Dependence of the minimum direct gap of Sb2Se3 (Pnma) on biaxial strain in the (100) plane

A series of HSE06@PBE calculations with GPAW was used to identify the biaxial strain in the (100) plane at which the minimum direct gap of Sb2Se3 (Pnma) comes to 1.34 eV, within 0.01 eV. Structural relaxation had been carried out beforehand using r2SCAN+D3(BJ). Calculations are available only at the following settings: -2.25, -1.5, -0.75 and 0 %.

The first run, at 0 %, gives 1.39 eV. Since the initial calculation was performed at the extreme setting and already exceeded the target, the search could continue in one direction only. The setting -0.75 % was examined next and yielded 1.36 eV. A linear estimate from the last two results places the target near -1.25 %. At the closest available setting, -1.5 %, we obtain 1.34 eV. With 1.34 eV at -1.5 %, the target of 1.34 eV is reached after three runs.

The table below summarizes all runs described above, in chronological order.

| strain (%) | minimum direct gap (eV) |
|---|---|
| 0 | 1.39 |
| -0.75 | 1.36 |
| -1.5 | 1.34 |